### Worked example: which of the films that contain oxygen has the wanted ionisation energy

Problem: which of 12 films that contain oxygen has an ionisation energy of 7.46 eV, within 0.10 eV? We calculate the ionisation energy one candidate at a time, with PBE in VASP.

Earlier calculations provide one number per candidate, the band gap. The table shows them.

```
candidate           crystal structure                    film  band gap (eV)
Sr2MgWO6(100)                    I4/m                   8.4 Å          1.911
SiGeO4(100)                      Cmmm                  12.3 Å          2.554
NbAlO4(100)                      C2/m                  11.7 Å          3.295
BiVO4(110)                   I4_1/amd                   5.2 Å          3.197
CeO2(111)                    fluorite                   9.5 Å          1.810
Cs3Na6B3Se2O7(100)                  –  9 Å, Se at the surface          1.611
LaAgSO(100)                    P4/nmm                   8.2 Å          1.374
CaMoO4(001)                    I4_1/a                   8.7 Å          3.320
SiGeN2O(010)                       Cm                   6.0 Å          1.722
ZnSnO3(0001)                      R-3                   4.8 Å          2.374
KBrO3(11-20)                      R3m                   6.0 Å          4.655
LaTiTaO6(11-20)                  P312                   5.3 Å          3.088
```

For films that contain oxygen, earlier results link the band gap to the ionisation energy. A larger band gap mostly comes with a higher ionisation energy. The search follows this trend. The first candidate is LaAgSO(100). Its ionisation energy comes out as 4.09 eV. That value is too low. A larger band gap should help, so we try CaMoO4(001) (3.320 eV). The result is 7.50 eV. The value matches the target within the tolerance. This crystal is the one sought, found after two runs.